The biaxial strain in the (110) plane that gives Fe (bcc) a chosen Fermi velocity

The question here is at which biaxial strain in the (110) plane the Fermi velocity of Fe (bcc) reaches 4.03 ×10⁵ m/s, within 0.01 ×10⁵ m/s. It is answered with PBEsol calculations in GPAW. Calculations for this entry are available only at 0, +1, +2 and +3 %.

At 0 %, the starting point, the calculation yields 4.15 ×10⁵ m/s. Too high at the extreme setting, so the next run moves inward. At +1 % the result is 4.08 ×10⁵ m/s. A straight line through the last two runs reaches the target at about +1.7 %. The nearest available setting is +2 %, which gives 4.03 ×10⁵ m/s. With this the result falls inside the tolerance, so no further runs are needed.